To find the pressure for which the mean nearest-neighbour distance of WMoO6 (P4/mmm) is 1.890 Å (within 0.002 Å), I ran a series of PET-OMAD-S calculations in UPET. Only 0, 3, 6 and 12 GPa can be used as settings.

I started at 0 GPa, which gives 1.898 Å. The value so far is too high. Since pressure usually brings the atoms closer together, I moved to 6 GPa, which gave 1.882 Å. Drawing a straight line through the two most recent results puts the target at roughly 3.0 GPa. The nearest setting I can use is 3 GPa. It gives 1.890 Å. The value is within the tolerance, so the search was complete after three runs.